We want the thickness of a film with (001) faces at which HfO2 (P2_1/c) has a band gap of 3.734 eV, give or take 0.020 eV, and find it with PBEsol in VASP. Before these calculations, all structures had been relaxed using PBE. Only the settings 5.3, 7.9, 10.6 and 13.2 Å are available for runs.

Starting at 10.6 Å, the result is 4.214 eV.

Too high, then, and with one run there is no telling which direction helps. A run at 7.9 Å follows and yields 4.218 eV.

The last step went the wrong way, so the next run is at 13.2 Å, on the other side. It gives 3.737 eV.

That is close enough to the target of 3.734 eV, and the search stops after three runs.